Using VASP with PBE, a series of runs for NiPdSi2 (Pmc2_1) was made to locate the biaxial strain in the (100) plane that gives a volume per atom of 13.617 Å³ to within 0.010 Å³. Only the settings -3, -2, -1 and 0 % were accessible in the calculations.

At -1 %, the initial value is 13.516 Å³.

So far the result is too low, and stretching a crystal usually gives it more volume. The search therefore moves to 0 %, where the value is 13.622 Å³.

With this value inside the tolerance, the search is complete.